**Crystals that contain bismuth with a given maximum zone-centre phonon frequency without LO shift**

The search seeks, among 17 crystals that contain bismuth, one with a maximum zone-centre phonon frequency without LO shift of 317.5 cm⁻¹ to within 30.0 cm⁻¹, calculating each candidate in turn with PET-OMAD-S in UPET. The mean nearest-neighbour distance of each candidate, known from earlier calculations, is listed below.

| candidate | structure | mean nearest-neighbour distance (Å) |
|---|---|---|
| NaV2BiO7 | C2 | 1.81 |
| BiSbTe2S | Cm | 2.89 |
| K2TlBiCl6 | Fm-3m | 2.97 |
| Ag6BiPS6 | R3 | 2.39 |
| SrBi3 | Cu3Au type | 3.52 |
| Na6BiP | P-6m2 | 2.95 |
| LiPtRhBi | F-43m | 2.75 |
| Bi2Sb2P3Br3 | Cm | 2.60 |
| GaTl5Bi6 | I4/mmm | 3.32 |
| CsBiS2 | R-3m | 2.99 |
| Ga3In2AuBi6 | P3m1 | 2.77 |
| CaAuBi | half-Heusler | 2.96 |
| RbBiS2 | R-3m | 2.95 |
| Li3BiO4 | Pmn2_1 | 1.96 |
| VBi2SbO8 | I-4 | 1.91 |
| SrBiAsO6 | P312 | 1.98 |
| Cu2BiSb | P-6m2 | 2.61 |

For crystals that contain bismuth, earlier results indicate that the maximum zone-centre phonon frequency without LO shift mostly falls as the mean nearest-neighbour distance rises: a larger mean nearest-neighbour distance usually means a lower maximum zone-centre phonon frequency without LO shift. This informs the selection.

The first calculation, of Ga3In2AuBi6, yields 171.7 cm⁻¹. Too low, so the search turns to a smaller mean nearest-neighbour distance, choosing Ag6BiPS6 (2.39 Å), which gives 425.9 cm⁻¹. The last two results, joined by a straight line, point to a mean nearest-neighbour distance near 2.55 Å. Among those left, Bi2Sb2P3Br3 at 2.60 Å is closest, and it gives 329.6 cm⁻¹. It is thus the crystal sought, found after three runs.